Question: at what biaxial strain in the (0001) plane is the mean nearest-neighbour distance of WS2 (P6_3/mmc) equal to 2.422 Å, within 0.001 Å? Method: vdW-DF3-opt2 calculations with Quantum ESPRESSO. Keep in mind that runs can be done at -0.75, 0, +0.75 and +1.5 % and nowhere in between.

At 0 %, the first result is 2.415 Å.

So far the result is too low. We know that stretching a crystal usually moves its atoms apart, so we move to +0.75 % and get 2.420 Å.

Closer, but not there yet, so the next run goes on to +1.5 %: 2.426 Å.

Here the search ends without a match. The results for +0.75 % and +1.5 % bracket 2.422 Å, but neither is close enough. The best available is +0.75 %, giving 2.420 Å. Straight-line interpolation puts the target at about +1.00 %.